## Search over biaxial strain in the (0001) plane for a set volume per atom in MoSe2 (P6_3/mmc)

The target is a volume per atom of 19.903 Å³ for MoSe2 (P6_3/mmc), with a tolerance of 0.030 Å³. The setting varied is biaxial strain in the (0001) plane. Each run is a PBE+D3(BJ) calculation in GPAW 26.7.0. Calculations can be run at 0, +0.5, +1 and +1.5 % and at no other settings.

Starting at 0 % gives a value of 19.678 Å³. The last result was too low. The choice of the next setting follows from the fact that stretching a crystal usually gives it more volume. That setting is +0.5 %. It yields 19.834 Å³.

Still short of the target, though the last step helped. The search goes on to +1.5 %. There the value is 20.151 Å³. Since the target falls between the values at +0.5 % and +1.5 %, the next setting is +1 %. It gives 19.991 Å³. The results for +0.5 % and +1 % lie on either side of 19.903 Å³. These two settings are neighbours, so nothing lies between them. Neither is close enough. +0.5 % comes closest, with 19.834 Å³. Interpolating in a straight line gives about +0.72 %.